Finding a crystal with a required elastic constant C12 among crystals that contain aluminium

Our question is which of 10 crystals that contain aluminium has an elastic constant C12 equal to 154.6 GPa, within a tolerance of 5.0 GPa. We answer it by calculating one candidate at a time, with LDA in GPAW.

For each candidate, the volume per atom is known from earlier calculations and is shown below.

```
candidate	volume per atom (Å³)
LiAlSn (half-Heusler)	20.998
Al2PN (P3m1)	14.655
AlInCdSe4 (I-4)	25.352
Al2AsP (P-4m2)	21.196
VAl (P4/mmm)	13.542
Li2AlAg (Heusler)	14.178
AlFe (CsCl type)	11.219
AlRh (CsCl type)	12.932
AlAs (Pa-3)	20.480
ScAlSe3 (P3m1)	23.224
```

For crystals that contain aluminium, earlier results suggest a simple rule: where the volume per atom is larger, the elastic constant C12 is mostly lower. We let this rule guide the search.

We begin with AlInCdSe4. Its elastic constant C12 comes out as 31.3 GPa. Since the value is too low, the next candidate should have a smaller volume per atom. We take VAl (13.542 Å³) and find 34.5 GPa. The result falls short of the target. Following the rule of thumb, we move to a smaller volume per atom and calculate AlFe, whose volume per atom is 11.219 Å³. The result is 156.4 GPa. Its value matches the target of 154.6 GPa within the tolerance, so this crystal is the one we sought.